# Using pressure to adjust the lattice parameter a of ZnS (P6_3mc)

The goal is a lattice parameter a of 3.786 Å for ZnS (P6_3mc), with a tolerance of 0.003 Å. We vary the pressure and calculate each case with PET-MAD-S 1.6 in UPET. Not every setting can be computed. The runs are limited to 0, 1.5, 3 and 4.5 GPa.

The first run, at 0 GPa, gives 3.810 Å. Here the result is too high. Since pressure usually shortens the lattice parameters, we can tell where to look rather than guess. The next run uses 3 GPa, and it yields 3.763 Å. From the last two points, a straight line predicts the target at roughly 1.5 GPa. At 1.5 GPa, the nearest available setting, we get 3.786 Å. This is within the tolerance of the target, so the search ends after three runs.

All runs mentioned above are shown in the table below. Their order follows the order of the work.

| pressure (GPa) | a (Å) |
|---|---|
| 0 | 3.810 |
| 3 | 3.763 |
| 1.5 | 3.786 |